## Selecting crystals that contain nickel by elastic constant C11

The task is to identify which of 9 crystals that contain nickel has an elastic constant C11 within 4.00 GPa of 237.91 GPa, calculating the elastic constant C11 with SevenNet-l3i5 in SevenNet 0.13.0 for one candidate at a time.

The table below lists the volume per atom of every candidate, taken from earlier calculations.

```
candidate	structure	volume per atom (Å³)
CoNi2Ru	F-43m	11.553
NiGe	CsCl type	12.889
Ni2OsSi	Heusler	12.184
CoNi2WO6	R3	10.890
Co2NiCu3	P4/mmm	11.394
AlNi7	I4/mmm	10.985
MnNi6Pt	P4/mmm	11.478
Mn2ZnNi4Si	R-3m	11.701
NiPd2SiGe2	P-4m2	15.203
```

Earlier results for crystals that contain nickel show that those with a larger volume per atom mostly have a lower elastic constant C11. This guides the choice of candidates.

The search begins with NiPd2SiGe2, which gives 162.24 GPa.

That is too low, so a crystal with a smaller volume per atom comes next: NiGe, with a volume per atom of 12.889 Å³. It gives 141.86 GPa.

The result for NiGe departs from the expected trend, which shows that the volume per atom is only a rough guide. The search proceeds. To bring the value up, CoNi2WO6 is chosen for its smaller volume per atom of 10.890 Å³. It yields 240.87 GPa.

This is the crystal the search was looking for.